The task was to set the share of In replaced by Ga so that InAs (zinc blende) had a mean nearest-neighbour distance of 2.56 Å, within 0.01 Å. Calculations with PBE+D3 in GPAW answered it. We could run the calculations at 0, 25, 50, 75 and 100 % and at no other settings.

The first run was at 0 %. It gave 2.65 Å. The first run had used the setting at one end of the range. Its result was too high. Only settings on one side were left. The next was 50 %. It gave 2.54 Å. One result at 0 % was on one side and one at 50 % on the other. We ran at 25 %, between them, and got 2.56 Å. The target was 2.56 Å, and this result fell within the tolerance. The search ended.